At which biaxial strain in the (0001) plane does the in-plane stress of MoTe2 (P6_3/mmc) come to 1.913 GPa, within 0.500 GPa? We answered this with rev-vdW-DF2 calculations in VASP. Only -3, -1.5, +1.5 and +3 % are available as settings for the runs.

A first calculation at -1.5 % yields -2.389 GPa. It is known that more stretching needs more tensile stress. The result so far was too low, so the next setting was +1.5 %. This gave 2.142 GPa. This meets the target within the tolerance. The search required two runs. From interpolation between the runs, we estimate that 1.913 GPa is met exactly at about +1.35 %.